## A target mean nearest-neighbour distance among crystals that contain zinc

Here there are 15 crystals that contain zinc, and the goal is the one whose mean nearest-neighbour distance comes to 1.8170 Å, within 0.0300 Å. Each candidate is calculated separately with SevenNet-0+D3(BJ), using SevenNet 0.13.0.

For every candidate the mean atomic mass is already known, and here it is:

```
candidate,structure,mean atomic mass (u)
Sr2ZnBiP,P2_1/m,96.11
Mg3ZnCd2Se6,P1,69.75
ZnSe,R3m,72.18
ZnS,P6_3mc,48.72
MgZn2O3,P3m1,33.84
ZnSnN2,R3m,53.03
ZnSnSe2,R3m,85.51
Zn2SnO4,I-42d,44.78
MgZn2Cd3O6,C2,49.02
ZnBeTe2,P-4m2,82.40
Zn4TeSeS2,P3m1,66.53
V2Zn3O8,Cmce,32.77
ZnI2,P4_2/nmc,106.39
Zn3BeTe4,P-43m,89.44
ZnO,R3m,40.69
```

Earlier results for crystals that contain zinc show that a higher mean atomic mass mostly goes with a larger mean nearest-neighbour distance, and we use that to pick the next candidate.

We start with Mg3ZnCd2Se6, and its mean nearest-neighbour distance comes out as 2.5376 Å. The value lies above the target. A crystal with a lower mean atomic mass should help, so V2Zn3O8 (32.77 u) is next, giving 1.8170 Å. That matches the target of 1.8170 Å, so this is the crystal the search was after.